Among 10 crystals of space group P4/mmm that contain chlorine, we look for one with a longitudinal speed of sound of 3.40 km/s, within 0.04 km/s. Each candidate is calculated in turn, using PET-OMAD-S in UPET 0.3.1.

As a guide, the following table lists the mean atomic mass of each candidate, which is known beforehand.

```
candidate	mean atomic mass (u)
Cs4SnPbCl12	71.28
Rb2BrCl	71.57
K2BrCl	48.39
CsPbBr2Cl	107.07
K2ICl	60.14
RbKCl2	48.87
Na2BrCl	40.33
Cs2GaTlCl6	75.26
CsPbI2Cl	125.87
K2PtCl4	59.30
```

We choose with a rule drawn from earlier results for crystals of space group P4/mmm that contain chlorine: a higher mean atomic mass mostly means a lower longitudinal speed of sound.

We calculate Cs4SnPbCl12 first and obtain 2.17 km/s. The value is below the target, so we turn to a crystal with a lower mean atomic mass. For K2BrCl, at 48.39 u, the result is 3.36 km/s. That matches 3.40 km/s within the tolerance, so this crystal is the one sought, found after two runs.